### Selecting from crystals that contain aluminium by formation energy

We look among 16 crystals that contain aluminium for one whose formation energy equals -0.77 eV/atom to within 0.03 eV/atom. Each candidate in turn receives a PBEsol calculation in VASP. Earlier calculations give the volume per atom of each candidate, as the following table lists.

```
candidate	volume per atom (Å³)
Al3GaSb2AsP (Pm)	25.094
Al10Sb5As2P3 (Pm)	25.086
Al3Cu2Rh (Fmm2)	13.646
Be2AlRh3 (P-3m1)	11.407
AlBSbAs (Pm)	20.649
TiAl4 (I4/mmm)	16.045
Al4CuW (I4/mmm)	17.494
TiTaAlC (P-3m1)	13.895
Al4In2Sb5N (P3m1)	27.614
AlGaIn2Se6 (P1)	26.860
Al3Sb2P (Cmc2_1)	25.944
Ti2Al5W (P4/mmm)	15.360
AlGaCu2O4 (C2/m)	10.441
Al5Ru (Amm2)	14.945
NbAl2Ni9 (P4/mmm)	11.207
Al2In2Sb3P (P3m1)	29.501
```

Earlier calculations on crystals that contain aluminium reveal a trend: the crystals with a larger volume per atom mostly show a higher formation energy as well. The search follows this trend.

The first candidate is Al5Ru, and its formation energy comes out as -0.21 eV/atom. This result is too high, so we turn to a crystal with a smaller volume per atom: AlGaCu2O4, whose volume per atom is 10.441 Å³. It gives -1.77 eV/atom. The last two results, joined by a straight line, point to a volume per atom of about 13.328 Å³. Of the candidates left, Al3Cu2Rh (13.646 Å³) comes closest, and its calculation returns -0.31 eV/atom. From a linear estimate through the last two points, the target requires a volume per atom near 12.636 Å³. The nearest remaining candidate is Be2AlRh3, at 11.407 Å³, which gives -0.78 eV/atom. With this crystal the search reaches its goal. It takes four runs in all.